We search 10 films with (10-10) faces for a surface energy of 1.030 J/m², allowing 0.070 J/m². The surface energy of each candidate is computed separately with PBE in SIESTA. Earlier calculations give the mean nearest-neighbour distance of each candidate:

| candidate | crystal structure | film | mean nearest-neighbour distance (Å) |
|---|---|---|---|
| CdS(10-10) | wurtzite | 7.2 Å | 2.50 |
| CdPbSeS(10-10) | P6_3mc | 3.6 Å | 2.66 |
| Zn(10-10) | hcp | 9.2 Å | 2.64 |
| ZrHf(10-10) | R-3m | 3.6 Å | 2.94 |
| PdSb(10-10) | NiAs type | 3.6 Å | 2.72 |
| GaSe(10-10) | NiAs type | 13.3 Å | 2.75 |
| NiAuSn2(10-10) | P-3m1 | 10.8 Å | 2.64 |
| HfC(10-10) | P6_3mc | 9.8 Å | 2.15 |
| Hf2TiCN2(10-10) | P-3m1 | 8.3 Å | 2.09 |
| CuPt(10-10) | R-3m | 3.9 Å | 2.57 |

Candidates are chosen using a trend seen in earlier results for films with (10-10) faces. Those with a larger mean nearest-neighbour distance mostly show a lower surface energy.

1. The first result, for Hf2TiCN2(10-10), is 2.822 J/m².
2. Since the value is above the target, we turn to Zn(10-10), with a larger mean nearest-neighbour distance of 2.64 Å. It returns 1.004 J/m².

With this, the crystal that was looked for is found.